## Finding the strain along [110] under uniaxial stress that gives NbAlPb2O6 (P4/mmm) the wanted density

This entry searches for the strain along [110] under uniaxial stress at which the density of NbAlPb2O6 (P4/mmm) is 8.238 g/cm³, allowing 0.006 g/cm³. PBE calculations in VASP supply the values. For reference, the settings that can be run are 0, +1, +2 and +3 %. Values in between cannot be computed directly.

I start at 0 %, which gives 8.355 g/cm³.

The value so far is too high. Since stretching a crystal usually lowers its density, the next run moves to +1 %, which gives 8.317 g/cm³.

From the last two runs, a linear estimate gives +3.1 %. The closest setting available is +3 %, and it gives 8.239 g/cm³.

The result is within the tolerance, so no further runs are needed. The search took three runs in total.